# Tuning the effective hole mass of Ga3InSe4 (Cm) by biaxial strain in the (100) plane

Calculations with r2SCAN+D3(BJ), performed in GPAW, are used to determine the biaxial strain in the (100) plane at which the effective hole mass of Ga3InSe4 (Cm) equals 0.252 mₑ to within 0.005 mₑ. Within this study, a crystal can be evaluated at -1.6, -0.8, 0, +0.8 and +1.6 % only.

A first calculation is made at 0 % and returns 0.285 mₑ. The value is too high. Since one run alone does not indicate the direction, a further calculation is performed at −1.6 %. It yields 0.324 mₑ. A linear estimate from the two latest runs gives approximately +1.35 %. The nearest available setting is +1.6 %, where the result is 0.238 mₑ. The last two results, joined by a straight line, point to about +1.08 %. Calculation at the nearest available setting, +0.8 %, returns 0.262 mₑ. The adjacent settings +0.8 % and +1.6 % enclose the target of 0.252 mₑ between their results, and no further setting lies between them. Neither result is within the tolerance. The closest result is that of +0.8 %, 0.262 mₑ, and a straight line between the two reaches the target near +1.13 %.

The runs described above are listed below in the order in which they were carried out.

| strain (%) | hole mass (mₑ) |
|---|---|
| 0 | 0.285 |
| −1.6 | 0.324 |
| 1.6 | 0.238 |
| 0.8 | 0.262 |